Using LDA in VASP, I searched for the pressure at which K3ICl2 (P-6m2) has a mean nearest-neighbour distance of 3.05 Å, with a tolerance of 0.01 Å. Only a fixed set of settings was available for the calculations, namely 0, 2, 4, 6 and 8 GPa, so the answer has to be one of these.

The search began with a run at 0 GPa, giving 3.13 Å. It is known that pressure usually brings the atoms closer together. As the result up to this point was too high, this pointed towards 2 GPa, which gave 3.05 Å. The result is within the tolerance of the target, so the search finished after two runs.